**A crystal with a target band gap among crystals of space group Cm**

The question is which of 9 crystals of space group Cm has a band gap of 3.3 eV, within 0.1 eV. The band gap is calculated with PBEsol in SIESTA 5.4.2, one candidate at a time. Structure relaxation was done earlier, with PBE.

Each candidate's mean atomic mass is known beforehand and listed here.

\begin{tabular}{lr}
\hline
candidate & mean atomic mass (u) \\
\hline
Al4W & 58.35 \\
AlNiCu & 49.74 \\
Al2SiGeO7 & 24.24 \\
Nb3Co3Ni5 & 68.09 \\
AlGa5P6 & 46.79 \\
Al3BAs4 & 48.93 \\
Mg2ZnCdO4 & 36.30 \\
FeNiPt & 103.21 \\
Ga3InP4 & 55.99 \\
\hline
\end{tabular}

Earlier results for crystals of space group Cm point to a rule that holds for most of them: a higher mean atomic mass goes with a smaller band gap. The candidates were picked on that basis.

First candidate: Mg2ZnCdO4, giving 1.1 eV.

That is too low, so the next candidate has a lower mean atomic mass: Al2SiGeO7, at 24.24 u. It gives 3.3 eV.

That meets the target of 3.3 eV, and the search stops after two runs.